Here the question is which of 15 crystals of space group C2/m gives a formation energy of -0.9192 eV/atom. A deviation of 0.1000 eV/atom is allowed. The formation energy is calculated candidate by candidate, using PBE in Quantum ESPRESSO. Each candidate's mean nearest-neighbour distance comes from an earlier calculation. The table gathers these values.

```
candidate   mean nearest-neighbour distance (Å)
Ti2FeS4                                  2.3880
ScGaN2                                   2.1526
Zn2As2O7                                 1.7800
MgPb                                     3.1905
NiCu6                                    2.5294
Si3CO8                                   1.6512
Cd2As2O7                                 1.8219
CoCu2                                    2.4577
Sc3Ga2InN6                               2.1699
Ni2WMo2                                  2.6024
LuScO3                                   2.1285
Y6GaInN8                                 2.3790
HfSnO4                                   2.0652
Na2VNiO4                                 2.0685
CoNi4Si10                                2.3301
```

Earlier results for crystals of space group C2/m show a trend. Those with a larger mean nearest-neighbour distance mostly have a higher formation energy. This guides the choice. NiCu6 is calculated first. The result is 0.0069 eV/atom. This lies above the target. A smaller mean nearest-neighbour distance should help. Sc3Ga2InN6 is taken next, with a mean nearest-neighbour distance of 2.1699 Å. The result is -0.8274 eV/atom. This crystal meets the target of -0.9192 eV/atom. The search is complete.